### Finding the pressure that sets the lattice parameter a of FeF2 (rutile)

This search finds the pressure for which the lattice parameter a of FeF2 (rutile) equals 4.72 Å within 0.01 Å. Calculations: MACE-MPA-0, MACE. We can only run the calculations at 0, 5, 10 and 15 GPa.

First run: 0 GPa, giving 4.82 Å. The value so far is too high. Since pressure usually shortens the lattice parameters, the next setting is 10 GPa. It gives 4.62 Å.

A straight line through the last two runs reaches the target near 5.0 GPa. The closest available setting is 5 GPa, which gives 4.72 Å. That is close enough to 4.72 Å. The search stops after three runs.